# Formation energy search among crystals that contain cobalt

Search among 13 crystals that contain cobalt for a formation energy of -0.3059 eV/atom (tolerance 0.0300 eV/atom). Each candidate run separately, PBEsol in VASP 6.6.1. Candidates with their mean nearest-neighbour distance, as calculated before:

```
candidate      structure  mean nearest-neighbour distance (Å)
La4MnFeCo2Si4      I-42m                               2.5385
Co3IrSi8            Cmmm                               2.3058
Co2Ni2Pt3Ru         P4mm                               2.5749
Fe3Co3Ni4Pd2          Cm                               2.4788
Ta2CoO6             C2/m                               1.8809
LuCo5             P6/mmm                               2.4483
Fe2CoNi3B6          Amm2                               1.9487
Co2Ni          CdI2 type                               2.4256
Co3WSi4               R3                               2.3138
MnFeCo3Ni3         P-4m2                               2.4434
Co2Ni2As3P          Pmm2                               2.3268
FeCoSn2             P2/m                               2.5699
ZrHfCo2Ni2Si4       C222                               2.3600
```

Guide for the search: in earlier results for crystals that contain cobalt, formation energy mostly rises with mean nearest-neighbour distance, a larger mean nearest-neighbour distance going with a higher formation energy.

Run 1, La4MnFeCo2Si4: formation energy -0.6651 eV/atom.

Below target, so larger mean nearest-neighbour distance next: Co2Ni2Pt3Ru, mean nearest-neighbour distance 2.5749 Å, gives -0.0292 eV/atom.

Above target, so smaller mean nearest-neighbour distance next: FeCoSn2, mean nearest-neighbour distance 2.5699 Å, gives -0.0958 eV/atom.

Search closed without a match. From the results so far and the rule guiding the search, the wanted crystal should have a mean nearest-neighbour distance between 2.5385 Å and 2.5699 Å. None of the untried candidates falls in that range. Closest result: FeCoSn2, at -0.0958 eV/atom. Stopped after three runs.